### Setting the maximum atomic spin moment of VMoP2I2 (P-6m2) by adjusting the pressure

At which pressure does the maximum atomic spin moment of VMoP2I2 (P-6m2) come to 1.116 μB, within 0.008 μB? This is determined here with LDA calculations carried out in FLEUR. Before these calculations, the structures were relaxed with a different method, rev-vdW-DF2. Only the settings 0, 0.5, 1 and 1.5 GPa are available for the runs.

Starting at 0 GPa, the calculation returns 1.278 μB. The search began at one of the two extreme settings, and the value obtained there was too high. This leaves only the settings on a single side as options, and 1 GPa was run next. It gave 1.188 μB.

Drawing a straight line through the last two runs places the target near 1.80 GPa. The closest setting that can be used is 1.5 GPa, and there the result is 1.120 μB. The value now agrees with the target of 1.116 μB within the tolerance, and the search is complete after three runs.